Searching among crystals of four elements for a prescribed degree of spin polarisation near the Fermi level

Which of 14 crystals of four elements has a degree of spin polarisation near the Fermi level of 77.1 %, within 4.0 %, is examined here with PBE in the unnamed plane-wave code, the degree of spin polarisation near the Fermi level being calculated for one candidate at a time. The following table gives the mean atomic mass of every candidate, which is known in advance.

| candidate | structure | mean atomic mass (u) |
|---|---|---|
| Mn3Pd3AsP2 | P-62m | 69 |
| RbYV2O6 | P4/mmm | 37 |
| CsYCr2O6 | P4/mmm | 42 |
| TiRuPb2O6 | Fm-3m | 66 |
| BaMnPbSb | Imm2 | 130 |
| Ba2ZrMnO6 | P4/mmm | 52 |
| Mn3Ni3AsP2 | P-62m | 53 |
| KYCr2O6 | P4/mmm | 33 |
| RbYCr2O6 | P4/mmm | 37 |
| TiTaMn2O6 | R3 | 43 |
| Cu2GeSnO6 | R3 | 41 |
| Sr2ZrRuO6 | I4/m | 46 |
| La2AlRuO6 | P4/mmm | 50 |
| Sr2ZrRuO6 | P4/mmm | 46 |

Earlier results indicate that, within crystals of four elements, the degree of spin polarisation near the Fermi level mostly falls as the mean atomic mass rises: those with a higher mean atomic mass have a lower degree of spin polarisation near the Fermi level. The search was directed on this basis.

The first candidate is KYCr2O6, for which a degree of spin polarisation near the Fermi level of 100.0 % is obtained. This result is too high, so a crystal with a higher mean atomic mass is taken next: Sr2ZrRuO6 (P4/mmm), with a mean atomic mass of 46 u. It gives 80.8 %. The target of 77.1 % is reached within the tolerance, and the search was completed after two runs with this crystal.